For AlB2AsP2 (I-4m2), the strain along [001] under uniaxial stress giving a band gap of 1.10 eV, within 0.01 eV, is located through G0W0@PBE calculations in VASP. The calculations used structures previously relaxed with PBEsol. Calculations can be set up at 0, +0.5, +1 and +1.5 % and at no other settings.

A first calculation at 0 % yields 1.20 eV. The first run already used a setting at the end of the range, and its value came out too high. That leaves only the settings on one side of it, so the next run uses +1 %. It gives 1.13 eV. From a straight line through the last two points, the target lies near +1.43 %. At +1.5 %, the nearest setting, the result is 1.10 eV. The target is met within the tolerance, which ends the search.